## The strain along [0001] under uniaxial stress at which Hf2WMo3N6 (P3m1) reaches a chosen mean nearest-neighbour distance

For Hf2WMo3N6 (P3m1), the aim was to find the strain along [0001] under uniaxial stress at which the mean nearest-neighbour distance reaches 2.1943 Å, to within 0.0006 Å. The calculations were made with PBEsol in VASP. Runs are possible only at the following settings: -1.6, -0.8, 0, +0.8 and +1.6 %.

I began at 0 %, which gave 2.1884 Å.

With the result too low, I relied on the fact that stretching a crystal usually moves its atoms apart. That points towards +1.6 %, which gave 2.1941 Å.

With this result the target is met within the tolerance, after two runs.